Which of 14 films with (010) faces that contain silicon reaches a work function of 3.788 eV, within 0.040 eV? Candidates are calculated one after another with PBE in VASP. The table lists the mean nearest-neighbour distance of every candidate, taken from earlier calculations.

| candidate | crystal structure | film | mean nearest-neighbour distance (Å) |
|---|---|---|---|
| PdPtSi2(010) | P2_1/m | 7.1 Å | 2.3988 |
| W2MoSi6(010) | Fmmm | 7.9 Å | 2.5493 |
| ScNiSi(010) | Pnma | 8.0 Å | 2.4411 |
| W2Si3Ge(010) | Amm2 | 6.9 Å | 2.5437 |
| NiPtSi2(010) | Pmc2_1 | 5.9 Å | 2.3246 |
| Zr3Ru2WSi3(010) | Amm2 | 5.9 Å | 2.5664 |
| TiNbSi2(010) | Immm | 9.1 Å | 2.5890 |
| CoNiSiGe(010) | P2_1/m | 6.5 Å | 2.2515 |
| VW2Si4Ge2(010) | Fmmm | 12.0 Å | 2.5745 |
| TiVSi4(010) | Amm2 | 3.5 Å | 2.4494 |
| HfPtSi2(010) | Pmc2_1 | 6.8 Å | 2.5152 |
| WSiGe(010) | Cmcm | 4.0 Å | 2.5192 |
| CoPdSi2(010) | P2_1/m | 4.9 Å | 2.2686 |
| Ni3Pd2PtSi3(010) | Amm2 | 10.6 Å | 2.3551 |

Earlier results for films with (010) faces that contain silicon mostly pair a larger mean nearest-neighbour distance with a smaller work function. The next candidate is chosen on that basis. Candidate one, CoPdSi2(010), yields 4.722 eV. The value is too high. W2Si3Ge(010), whose mean nearest-neighbour distance is larger at 2.5437 Å, gives 4.336 eV. The result is above target. Next is TiNbSi2(010), with a larger mean nearest-neighbour distance of 2.5890 Å, giving 3.808 eV. The result lies within the tolerance, so the search stops at this crystal.